# Target density of Co3RuSi3Ge (R3): scan over biaxial strain in the (0001) plane

The question was at which biaxial strain in the (0001) plane the density of Co3RuSi3Ge (R3) would come to 7.893 g/cm³, with a tolerance of 0.010 g/cm³. Calculations with PBEsol in Quantum ESPRESSO were used to answer it. The available settings were -1.5, -0.75, 0, +0.75 and +1.5 %, and no runs were made at other values.

A first run was made at +1.5 %. It gave 7.687 g/cm³. The next setting followed from physics: stretching a crystal usually lowers its density. As the value was too low, we ran +0.75 %, which gave 7.753 g/cm³.

The last two runs, joined by a straight line, pointed to about -0.84 %. The next run was therefore made at -0.75 %, the nearest available setting, and gave 7.890 g/cm³. This was within the tolerance, and the search ended there.